## Finding the pressure that gives ZnHg6S7 (I-4m2) a chosen density

This section asks what pressure brings the density of ZnHg6S7 (I-4m2) to 7.244 g/cm³. A tolerance of 0.020 g/cm³ applies, and the calculations use PET-MAD-S 1.6 in UPET 0.3.1. No settings other than 0, 0.5, 1 and 2 GPa can be run.

At 0.5 GPa, the first calculation gives 7.124 g/cm³. Because pressure raises the density, the search can respond to a value that is too low in a definite way. It continues with 2 GPa. That run gives 7.297 g/cm³. One result at 0.5 GPa and one at 2 GPa lie on either side of the target. An intermediate run at 1 GPa gives 7.183 g/cm³. A linear interpolation between the results for 1 GPa and 2 GPa reaches the target of 7.244 g/cm³ at about 1.54 GPa. That point lies between two available settings. Neither of them meets the tolerance. The closest result is 7.297 g/cm³, for 2 GPa.